Which of the crystals of space group P-4m2 has the wanted minimum optical phonon frequency

Target minimum optical phonon frequency: 135.68 cm⁻¹, within 5.00 cm⁻¹. Candidates: 9 crystals of space group P-4m2. Calculated one by one, rSCAN, VASP 6.6.1. Each candidate already has a calculated mean nearest-neighbour distance. The values are below.

```
candidate  mean nearest-neighbour distance (Å)
GaBP2                                   2.1112
In2AsP                                  2.5864
SiSnC2                                  1.9827
GaInN2                                  2.0165
InBP2                                   2.1789
Al2SbAs                                 2.5364
Mg3HgS4                                 2.4592
GaInAs2                                 2.5179
GaInSb2                                 2.7209
```

Earlier results on crystals of space group P-4m2: as the mean nearest-neighbour distance rises, the minimum optical phonon frequency mostly falls. A larger mean nearest-neighbour distance usually means a lower minimum optical phonon frequency. This guides which candidate to try.

1. Began with In2AsP, which gives 56.68 cm⁻¹.
2. Too low a result points to a smaller mean nearest-neighbour distance, and InBP2, at 2.1789 Å, is calculated next, yielding 134.00 cm⁻¹.

So this crystal meets the target of 135.68 cm⁻¹. Search finished after two runs.